This brief records a search among 13 crystals of space group Amm2 for a maximum zone-centre phonon frequency without LO shift of 668.74 cm⁻¹ (tolerance 20.00 cm⁻¹). Each candidate is calculated in turn with UPET at the PET-OMAD-S level. Values of the volume per atom, known from earlier calculations, are listed for all candidates below.

```json
[
  {"candidate": "Zr5HfTi4Si6", "volume per atom (Å³)": 17.0},
  {"candidate": "TaNbCN", "volume per atom (Å³)": 10.8},
  {"candidate": "La2Hg3Pt3", "volume per atom (Å³)": 22.1},
  {"candidate": "Ta2Si3Ge", "volume per atom (Å³)": 14.8},
  {"candidate": "V2Ru3MoSi3", "volume per atom (Å³)": 13.4},
  {"candidate": "Ta3WMo2", "volume per atom (Å³)": 16.5},
  {"candidate": "Ta2WCN2", "volume per atom (Å³)": 11.3},
  {"candidate": "Nb2Ru3MoSi3", "volume per atom (Å³)": 14.2},
  {"candidate": "MoPN3", "volume per atom (Å³)": 13.3},
  {"candidate": "Ta2Ru3MoSi3", "volume per atom (Å³)": 14.2},
  {"candidate": "YTaPb2O6", "volume per atom (Å³)": 15.3},
  {"candidate": "NbWSi3Ge", "volume per atom (Å³)": 14.2},
  {"candidate": "Ca2AgSn", "volume per atom (Å³)": 27.0}
]
```

Earlier results for crystals of space group Amm2 show that those with a larger volume per atom mostly have a lower maximum zone-centre phonon frequency without LO shift. This relation guides the choice of the next candidate.

The search starts with Nb2Ru3MoSi3, and the result is 441.06 cm⁻¹. Being too low, the last result points to a smaller volume per atom. TaNbCN, with 10.8 Å³, is calculated next and gives 657.39 cm⁻¹. This crystal therefore meets the requirement, and the search concludes after two runs.